# MgZnSeS (P3m1): dependence of the band gap on biaxial strain in the (0001) plane

The aim is to find the biaxial strain in the (0001) plane at which the band gap of MgZnSeS (P3m1) equals 1.672 eV to within 0.006 eV. Calculations were performed with PBE in VASP. Within this data set, the setting takes the values -1.5, 0, +1.5 and +3 % only.

The search starts at 0 %, with a result of 1.656 eV. This is below the target. A single run does not show which direction to take, so a second run was made at +3 %, giving 1.522 eV. Since the last step increased the deviation from the target, -1.5 %, on the other side, was tried next. It yields 1.671 eV. The result agrees with the target of 1.672 eV within the tolerance, so no further runs were made.